Calculations with LDA (CP2K 2026.2) are used to find the pressure that brings the lattice parameter c of Al3Ga5As8 (Cm) to 6.6616 Å, within 0.0100 Å. Calculations are available only at the following settings: 0, 2, 4 and 8 GPa.

An initial run at 0 GPa gives 6.8634 Å. The current value is too high. Since pressure usually shortens the lattice parameters, the next run uses 4 GPa and gives 6.7505 Å.

A straight line through the last two runs reaches the target at about 7.1 GPa. The nearest available setting, 8 GPa, gives 6.6567 Å. With this result inside the tolerance, the search concludes after three runs.